The search covers 12 tungsten-doped crystals that contain molybdenum. The goal is a substitution energy of 0.567 eV within 0.050 eV, calculated for each candidate in turn with PBEsol in the unnamed code.

The table below lists the distance to the site's neighbours of each candidate, taken from earlier calculations.

| candidate | crystal structure | defect | mean distance to neighbours (Å) |
|---|---|---|---|
| Al5Mo | P6_322 | W-doped, cell of 36 atoms | 2.7753 |
| Ti2MoSi6 | C222 | W-doped, cell of 36 atoms | 2.6465 |
| MoSnO4 | I4_1md | W-doped, cell of 24 atoms | 1.9694 |
| Fe2MoB4 | Immm | W-doped, cell of 35 atoms | 2.3668 |
| TiAl4Mo | C2/m | W-doped, cell of 24 atoms | 2.8016 |
| BaMoO4 | I4_1/a | W-doped, cell of 24 atoms | 1.7865 |
| VMoB4 | Pmmm | W-doped, cell of 24 atoms | 2.3644 |
| CaMoO4 | I4_1/a | W-doped, cell of 48 atoms | 1.7916 |
| RuMo | WC type | W-doped, cell of 36 atoms | 2.7270 |
| TiMoN2 | C2/m | W-doped, cell of 32 atoms | 2.1243 |
| MoSi2 | I4/mmm | W-doped, cell of 27 atoms | 2.6059 |
| Sr2ZnMoO6 | I4/m | W-doped, cell of 40 atoms | 1.9174 |

Past results for tungsten-doped crystals that contain molybdenum guide the search. In these crystals a larger distance to the site's neighbours mostly means a higher substitution energy.

You start with W-doped CaMoO4, which gives -0.650 eV. The value is too low. Next is W-doped Fe2MoB4, whose distance to the site's neighbours of 2.3668 Å is larger, and the result is 0.360 eV. That is too low, so the next candidate has a larger distance to the site's neighbours: W-doped Ti2MoSi6, with 2.6465 Å. It gives 0.389 eV. To raise the value, you take W-doped RuMo, with a larger distance to the site's neighbours (2.7270 Å), and obtain 0.043 eV. The rule of thumb fails for W-doped RuMo, whose result lies further from the target. Other factors besides the distance to the site's neighbours matter, and the search continues. To raise the value, you take W-doped TiAl4Mo, with a larger distance to the site's neighbours (2.8016 Å), and obtain 0.597 eV. That matches the target of 0.567 eV, and the search ends after five runs.